## A wanted minimum direct gap among crystals of space group Pmc2_1

I look for a minimum direct gap of 0.706 eV, within 0.100 eV, among 8 crystals of space group Pmc2_1. Each candidate is calculated separately with PBE in VASP. Each candidate's volume per atom, taken from earlier calculations, is shown below.

```
candidate,volume per atom (Å³)
BiSbSe3,30.158
YGaN2,14.736
MgZnSn2O6,11.432
AgSbO2,15.499
MgHf2ZnO6,11.456
ZnCdTe2,32.757
SrF2,17.807
ScNbO4,11.273
```

Previous results for crystals of space group Pmc2_1 link volume per atom and minimum direct gap. Those with a larger volume per atom mostly have a smaller minimum direct gap, and I choose on that basis. I start with AgSbO2. Its minimum direct gap comes out at 1.083 eV. Too high. Moving to a larger volume per atom, the next choice is SrF2 (17.807 Å³), which yields 6.284 eV. The rule of thumb fails for SrF2: its result moved away from the target. The volume per atom alone is not enough. I continue. Since the value is too high, the next candidate has a larger volume per atom: ZnCdTe2, with 32.757 Å³. Result: 0.756 eV. That is the crystal sought. I needed three runs to find it.